The goal is to find, among 10 crystals that contain lithium, one with a band gap of 5.07 eV ± 0.20 eV. Each candidate is calculated with PBE+D4 in CP2K. The candidates and their known mean atomic masses are listed here.

| candidate | structure | mean atomic mass (u) |
|---|---|---|
| K4LiInF8 | C2/m | 31 |
| Li3PSeS3 | Cm | 28 |
| Li4HN | I4_1/a | 7 |
| KLiBr3 | R-3c | 57 |
| LiGaSeS | P3m1 | 47 |
| LiGaO2 | P6_3/mmc | 27 |
| Li2CO3 | C2/c | 12 |
| Li2Te | antifluorite | 47 |
| LiAg | CsCl type | 57 |
| LiCuBr2 | P-4m2 | 58 |

Among crystals that contain lithium, a higher mean atomic mass has mostly gone with a smaller band gap in earlier results. The search uses this to pick candidates.

We start with LiCuBr2. Its band gap comes out as 1.58 eV. Since the value is too low, we choose Li2CO3, whose mean atomic mass is lower at 12 u. The result is 5.00 eV. This crystal matches the target of 5.07 eV, and the search ends after two runs.